Among 11 films with (11-20) faces, I wanted to find one with an ionisation energy of 5.45 eV, allowing 0.05 eV. Rather than calculating all of them, I computed the ionisation energy with HSE06+D3(BJ) in VASP for one candidate after another. Before these calculations, I relaxed the structures with a different method, r2SCAN. From earlier calculations, the band gap of each candidate is already known. I list these values in the following table.

\begin{tabular}{lrrr}
\hline
candidate & crystal structure & film & band gap (eV) \\
\hline
Cd2PCl(11-20) & R3m & 10.8 Å & 1.6 \\
In2SbP(11-20) & P3m1 & 8.9 Å & 1.7 \\
ZnHgTeSe(11-20) & P3m1 & 4.3 Å & 2.8 \\
ZnCdO2(11-20) & P3m1 & 10.1 Å & 2.0 \\
Al2GaIn2P5(11-20) & R3m & 6.0 Å & 1.3 \\
In3P2N(11-20) & P3m1 & 7.9 Å & 1.5 \\
CdHgSeS(11-20) & R3m & 8.6 Å & 1.9 \\
InGaZnO4(11-20) & R3m & 8.2 Å & 3.0 \\
ZnSe(11-20) & wurtzite & 8.1 Å & 3.2 \\
Ga3In2As4P(11-20) & R3m & 6.1 Å & 1.0 \\
Ga2InSbAs2(11-20) & P3m1 & 4.3 Å & 2.1 \\
\hline
\end{tabular}

My choice is guided by earlier results for films with (11-20) faces, in which those with a larger band gap mostly also show a higher ionisation energy. I began with ZnHgTeSe(11-20), for which the ionisation energy comes out as 6.19 eV. Since the value exceeds the target, the next candidate should have a smaller band gap. I chose CdHgSeS(11-20) (1.9 eV) and obtained 6.19 eV. Too high. The next choice is therefore Ga3In2As4P(11-20), with a smaller band gap of 1.0 eV. Its result is 5.45 eV. That matches the target of 5.45 eV, and the search among the crystals is complete.